The band gap of VCu3Se4 (P-43m) is to reach 1.93 eV, within 0.03 eV, by choice of the share of Se replaced by S. Runs use HSE06 in PySCF. Structures were relaxed beforehand with r2SCAN. Calculations can be run at 0, 25, 50, 75 and 100 % only.

The first run, at 50 %, gives 1.88 eV. This is too low, and one run does not show which way to go. A second run at 100 % gives 2.13 eV. The results at 50 % and 100 % bracket the target. At 75 %, between them, the result is 2.02 eV. The search ends without a match. The results for 50 % and 75 %, which are neighbours, bracket 1.93 eV, yet both fall outside the tolerance. The closest is 50 % at 1.88 eV, and linear interpolation puts the target near 59 %.

For reference, the complete sequence of runs is tabulated below.

```
share replaced (%)  band gap (eV)
50                           1.88
100                          2.13
75                           2.02
```